This section looks for the biaxial strain in the (001) plane that brings the density of SrRuO3 (Imma) to 6.28 g/cm³ within 0.01 g/cm³. Each run is a PBE calculation in the unnamed plane-wave code. The settings we are able to run are -0.75, 0, +0.75 and +1.5 %, and no others.

Starting at 0 %, we obtain 6.33 g/cm³.

A value that is too high has to be corrected, and because stretching a crystal usually lowers its density, the correction means going to +0.75 %. That run gives 6.28 g/cm³. This value is close enough to the target, and we stop after two runs.